Which of 10 crystals that contain magnesium has a maximum zone-centre phonon frequency without LO shift of 274.27 cm⁻¹, to within 20.00 cm⁻¹? Candidates are calculated one after another with PBE in VASP 6.6.1. Earlier calculations provide the mean nearest-neighbour distance for every candidate, as given in the following table.

```
candidate   structure  mean nearest-neighbour distance (Å)
MgZn3Se2S2       P3m1                                 2.43
MgTiB2O6          R-3                                 1.52
Mg7ZnO8          P2/m                                 2.12
MgAg        CsCl type                                 2.89
BaMgTeSe          R3m                                 3.05
KMgBi          P4/nmm                                 3.25
MgPbS2            R3m                                 2.57
MgGeO3            R32                                 1.95
MgF2             Pbcn                                 1.99
MgZn4S5           R3m                                 2.37
```

Previous results for crystals that contain magnesium suggest that the maximum zone-centre phonon frequency without LO shift is mostly lower when the mean nearest-neighbour distance is larger, and the candidates are chosen accordingly.

The search begins with MgZn3Se2S2, for which the calculated maximum zone-centre phonon frequency without LO shift is 364.45 cm⁻¹.

Too high, so MgPbS2 is tried next, with a larger mean nearest-neighbour distance of 2.57 Å. Its result is 313.33 cm⁻¹.

With the value too high, MgAg is chosen next for its larger mean nearest-neighbour distance of 2.89 Å. The calculation returns 195.33 cm⁻¹.

After three runs, the search is closed without a result. The rule used to select candidates, taken together with the values already computed, places the required mean nearest-neighbour distance between 2.57 Å and 2.89 Å. No untried candidate lies in this range. Of the crystals examined, MgPbS2 came nearest, with 313.33 cm⁻¹.